**Screening point defects in crystals that contain tungsten for a given change in volume per atom**

The aim here is to find, among 12 point defects in crystals that contain tungsten, one with a change in volume per atom of -0.4 % to within 0.1 %. Each candidate is calculated in turn using PET-OMat-S+D3(BJ) in UPET. Earlier calculations give the distance to the site's neighbours of each candidate, as listed below.

| candidate | crystal structure | defect | mean distance to neighbours (Å) |
|---|---|---|---|
| WSeS | P-6m2 | Mo-doped, cell of 24 atoms | 2.4176 |
| W2Mo2SeS7 | Cm | Cl-doped, cell of 24 atoms | 2.4701 |
| WMoTe2S2 | P3m1 | As-doped, cell of 24 atoms | 2.5383 |
| WSnSeS3 | P3m1 | Bi-doped, −1% biaxial strain in the (0001) plane, cell of 24 atoms | 2.8801 |
| W2Mo2Se5S3 | P3m1 | Sc-doped, cell of 36 atoms | 2.6016 |
| W3MoSe4S4 | P3m1 | Bi-doped, cell of 36 atoms | 2.8456 |
| WSe2 | P6_3/mmc | 6.25% Br, +1% biaxial strain in the (0001) plane | 2.6014 |
| WMoSeS3 | P3m1 | Bi-doped, cell of 36 atoms | 2.8766 |
| W3MoTe4Se4 | Cm | 25% Sb | 2.7668 |
| W4Te3S5 | P3m1 | Ta-doped, cell of 36 atoms | 2.4602 |
| W3MoS8 | Pmm2 | As-doped, cell of 24 atoms | 2.5640 |
| WMo3Se4S4 | Cm | 8.33% V | 2.3938 |

For point defects in crystals that contain tungsten, a larger distance to the site's neighbours has mostly gone along with a larger change in volume per atom in earlier results. That trend guides which candidate to try.

First up is Ta-doped W4Te3S5, which gives 0.2 %. That is too high, so we turn to a crystal with a smaller distance to the site's neighbours: WMo3Se4S4 with 8.33% V, whose distance to the site's neighbours is 2.3938 Å. It gives -0.4 %. It therefore matches the target of -0.4 %, and the search is complete.